The aim is to find the biaxial strain in the (110) plane at which the minimum direct gap of BeTe (zinc blende) reaches 3.43 eV, within 0.03 eV. This is determined by a series of PBEsol calculations in GPAW. Within this study, a crystal can be evaluated at 0, +1.2, +2.4 and +3.6 % only.

At 0 %, the initial calculation yields 3.60 eV. The first run lay at the limit of the available settings, and its value is too high. Of the settings left, +2.4 % is taken next. The result is 3.17 eV. According to a linear estimate based on the last two runs, the target should be met at about +0.9 %. At +1.2 %, the nearest setting that can be used, the result is 3.44 eV. The result lies within the tolerance, so the search is concluded.